### Screening of crystals that contain phosphorus for a target minimum direct gap

Among 10 crystals that contain phosphorus, the aim was to find one with a minimum direct gap of 0.44 eV within 0.10 eV. The minimum direct gap was calculated for one candidate at a time with rev-vdW-DF2 in VASP. All crystal structures had been relaxed with PBE before these calculations. For all candidates, the mean atomic mass had been determined previously. The values are listed below.

```
candidate	structure	mean atomic mass (u)
Al5As4P	R3m	47
GaP	wurtzite	50
Al3B3PN5	P3m1	18
Al4Ga4P7N	Cm	39
Bi4PBrO4	C2/m	101
BP	wurtzite	21
AlIn2AsP2	P3m1	66
Li2MgPbP2O8	P-3	31
InP	wurtzite	73
AlP	wurtzite	29
```

Earlier results for crystals that contain phosphorus showed that those with a higher mean atomic mass mostly had a smaller minimum direct gap. This guided the choice of candidates.

A first calculation for Al5As4P yielded a minimum direct gap of 1.85 eV.

Since the value exceeded the target, the next candidate had a higher mean atomic mass. This was AlIn2AsP2 (66 u), which gave 0.71 eV.

A straight line through the last two results placed the target at a mean atomic mass of about 70 u. Of the remaining candidates, InP came closest (73 u) and gave 0.37 eV.

This crystal was therefore the one sought, and the search ended.